The aim is to find which of 12 crystals of three elements has a band gap of 4.3 eV, within 0.2 eV. The band gap is calculated for one candidate at a time with PBE in the unnamed plane-wave code.

The candidates and their known mean atomic masses are listed in the table.

| candidate | structure | mean atomic mass (u) |
|---|---|---|
| KZnF3 | cubic perovskite | 32.29 |
| Zr3GeO8 | C222 | 39.52 |
| TaWN2 | Imm2 | 98.20 |
| CaHfH6 | R-3m | 28.08 |
| Mg4Hg3O7 | R-3m | 57.93 |
| ZrZnO3 | C2/m | 40.92 |
| ScAlO3 | C2/c | 23.99 |
| Ni3SO6 | R3 | 30.41 |
| Pt4SiGe5 | Imm2 | 117.16 |
| V3Hg8Pd | P4/mmm | 155.33 |
| CdCO3 | R-3c | 34.48 |
| AlAsO4 | I-4 | 27.65 |

The next candidate was chosen using a trend from earlier results for crystals of three elements: a higher mean atomic mass mostly goes with a smaller band gap. The first calculation, for Ni3SO6, gives 0.5 eV. Too low, so a crystal with a lower mean atomic mass is tried: AlAsO4, at 27.65 u, which gives 4.4 eV. This crystal meets the target within the tolerance, which ended the search after two runs.